# Adjusting the biaxial strain in the (010) plane to obtain a chosen band gap for W3MoSe8 (Pmm2)

The aim of this part is to find the biaxial strain in the (010) plane at which the band gap of W3MoSe8 (Pmm2) reaches 0.826 eV, to within 0.004 eV, using PBE+D3(BJ) calculations in GPAW. Only the settings -2, -1, 0, +1 and +2 % were available for the runs.

At +2 %, the first calculation gives 0.763 eV.

A value below the target was obtained in the first run, which used a setting at one end of the range. The search is therefore continued on the one remaining side, with +1 %. The result is 0.778 eV.

The last two runs give a straight line that meets the target at roughly -2.2 %, and the run at the closest available setting, -2 %, gives 0.851 eV.

According to a straight line through the last two points, the target lies at about -1.0 %. The nearest setting that can be used is -1 %, which gives 0.824 eV.

Since this result lies within the tolerance, the search was complete after four runs.